The strain along [0001] under uniaxial stress at which GaCuSeS (P3m1) reaches a given Fermi velocity

The runs below search for the strain along [0001] under uniaxial stress that gives GaCuSeS (P3m1) a Fermi velocity of 2.44 ×10⁵ m/s, allowing 0.01 ×10⁵ m/s either way. They were done with PBEsol in VASP 6.6.1. The settings covered by the runs are -1.5, -0.75, 0, +0.75 and +1.5 %. No other settings can be checked with this data.

The search starts at 0 %, where the result is 2.41 ×10⁵ m/s.

The result lies below the target. To learn which way to go, a second run is made at -0.75 %, giving 2.44 ×10⁵ m/s. The result is within the tolerance, so the search stops here.